The target is a change in volume per atom of 0.35 %, with a tolerance of 0.07 %, and the candidates are 10 point defects in crystals that contain molybdenum. Their change in volume per atom is calculated one by one with r2SCAN+D3(BJ) in VASP. The following table collects the distance to the site's neighbours of every candidate, taken from earlier calculations.

```
candidate   crystal structure                      defect  mean distance to neighbours (Å)
NbMo3Se8                P-6m2   P-doped, cell of 36 atoms                            2.398
MoSe2                P6_3/mmc   W-doped, cell of 24 atoms                            2.526
Mo2Se3S                  P3m1   I-doped, cell of 24 atoms                            2.771
Ta3MoSe8                   Cm                     6.25% P                            2.432
WMo3Se3S5                  Pm  Cl-doped, cell of 24 atoms                            2.533
WMoTeS3                  P3m1  Cl-doped, cell of 24 atoms                            2.549
TiMoTe2Se2               P3m1  Br-doped, cell of 24 atoms                            2.651
TaMoTeS3                 P3m1   N-doped, cell of 24 atoms                            2.030
NbMo3S8                 P-6m2                     12.5% P                            2.399
ReW2MoSe8                Pmm2   P-doped, cell of 24 atoms                            2.417
```

The choice was guided by a trend seen in earlier results for point defects in crystals that contain molybdenum, namely that a larger distance to the site's neighbours mostly comes with a larger change in volume per atom.

As a starting point, P-doped ReW2MoSe8 is calculated, giving a change in volume per atom of -2.11 %. With the result too low, I-doped Mo2Se3S is chosen next for its larger distance to the site's neighbours of 2.771 Å. It gives 1.65 %. The last two results define a straight line that reaches the target at a distance to the site's neighbours of about 2.649 Å. Of the candidates not yet calculated, Br-doped TiMoTe2Se2 (2.651 Å) is closest, and its result is 0.33 %. This crystal is therefore the one that was sought, found after three runs.